### Finding the biaxial strain in the (001) plane at which CdO (rock salt) reaches a target in-plane stress

The question: at which biaxial strain in the (001) plane does the in-plane stress of CdO (rock salt) reach −2.0 GPa, within 0.4 GPa? We answer it with PBEsol calculations in the unnamed code. The setting is limited to a fixed set. It can take -2, -1, +1 and +2 %, and nothing in between.

The search begins at +2 %, where the value is 3.6 GPa. The value so far is too high. Since more stretching needs more tensile stress, the next setting is +1 %. It gives 1.9 GPa. A straight line through the last two runs reaches the target at about −1.3 %. The nearest available setting is −1 %. It gives −2.2 GPa. The result lies within the tolerance, so the search is over.